Crystals with the cubic perovskite structure: selection by minimum direct gap

Goal: a minimum direct gap of 1.229 eV, within 0.090 eV, among 9 crystals with the cubic perovskite structure. Method LDA, program CP2K, one crystal per run. Known values of formation energy from previous calculations, per candidate:

| candidate | formation energy (eV/atom) |
|---|---|
| RbCaBr3 | −2.28 |
| RbCdBr3 | −1.49 |
| PbTiO3 | −2.57 |
| LaAlO3 | −3.66 |
| LaScO3 | −3.69 |
| YAlO3 | −3.61 |
| CsPbBr3 | −1.56 |
| RbGeBr3 | −1.38 |
| RbPbBr3 | −1.48 |

The choice of candidates relies on earlier results for crystals with the cubic perovskite structure, in which a higher formation energy has mostly come with a smaller minimum direct gap.

Start with RbCaBr3: 4.221 eV. Above target. The next candidate, RbGeBr3, has a higher formation energy of −1.38 eV/atom and returns 0.196 eV. From the last two results, linearly, target at formation energy ≈ −1.61 eV/atom. CsPbBr3 comes closest with −1.56 eV/atom and gives 1.288 eV. That meets the target of 1.229 eV, so this crystal is the one looked for. Stopped after three runs.